The question is at which strain along [110] under uniaxial stress the density of Sr2MoO4 (I4/mmm) reaches 5.71 g/cm³, within 0.01 g/cm³. Calculations with PBEsol in VASP 6.6.1 answer it. The available settings are limited to -2.4, -1.2, 0, +1.2 and +2.4 %.

At 0 %, the first run gives 5.76 g/cm³.

The last value was too high. It is known that stretching a crystal usually lowers its density. We therefore try +2.4 %. With this setting the result is 5.71 g/cm³. This is within the tolerance of the target. The search stops here.